Tuning the minimum direct gap of Ge3N4 (P31c) by biaxial strain in the (10-10) plane

The aim is to find the biaxial strain in the (10-10) plane that gives Ge3N4 (P31c) a minimum direct gap of 2.156 eV, to within 0.020 eV. Runs with PBE in CP2K settle the question. Each crystal structure had first been relaxed with PBEsol, and these calculations build on that. Runs are available only at the following settings: -2, -1, 0, +1 and +2 %.

The first run, at 0 %, gives 2.379 eV. Since the result lies above the target and one run says nothing about the trend, a second run is made at -1 %. It yields 2.456 eV. The last two runs, joined by a straight line, give an estimate of about +2.9 %. The next run therefore goes to +2 %, the nearest available setting, giving 2.147 eV. This is close enough to 2.156 eV, so no further runs are needed.

For reference, here are all the runs described above, in the order they were carried out.

```
strain (%)	minimum direct gap (eV)
0	2.379
-1	2.456
2	2.147
```